For ReMoTe4 (P-6m2), we search for the pressure that gives a lattice parameter c of 13.377 Å within 0.020 Å, using rVV10 in VASP. The data set contains runs at 0, 1, 2, 3 and 4 GPa only.

The first run, at 0 GPa, gives 13.885 Å. The value so far is too high. Since pressure usually shortens the lattice parameters, the search moves to 2 GPa, which gives 13.570 Å. The last two runs, joined by a straight line, point to about 3.2 GPa. The closest available setting, 3 GPa, gives 13.475 Å. A straight line through the two latest runs hits the target at roughly 4.0 GPa. At 4 GPa, the nearest available setting, the result is 13.390 Å. This value falls within the tolerance of the target, so the search ends here after four runs.